## Worked problem: a target Grüneisen parameter among crystals that contain gold

Question: which of the 13 crystals that contain gold reaches a Grüneisen parameter of 2.040, within 0.050? It is answered by calculating one candidate at a time with PBEsol in VASP 6.6.1.

For each candidate, earlier calculations provide the bulk modulus:

```
candidate,bulk modulus (GPa)
BaAuSb (P6_3/mmc),51.54
InAuPd2 (P-3m1),145.82
LiAu3 (Cu3Au type),130.48
Ta3Au (Pm-3n),220.90
HfAlAu2 (Heusler),159.98
YAuPb (half-Heusler),81.64
Al2Au (antifluorite),115.45
LuAu (CsCl type),108.53
Au2Bi (cubic Laves),123.07
KAuTe (P6_3/mmc),32.03
CaAuBi (half-Heusler),59.39
MgAu (CsCl type),93.32
Hf2Au (I4/mmm),147.86
```

Earlier results for crystals that contain gold show that those with a higher bulk modulus mostly have a larger Grüneisen parameter. This guides the choice of the next candidate. The search begins with InAuPd2, which gives 2.696. To bring the value down, YAuPb is taken next, since its bulk modulus is lower (81.64 GPa). The result is 1.756. Drawing a straight line through the last two results gives a bulk modulus of about 101.03 GPa for the target. Next, then, is LuAu (108.53 GPa), with 2.068. Here the crystal meets the target of 2.040, and no further candidates need checking.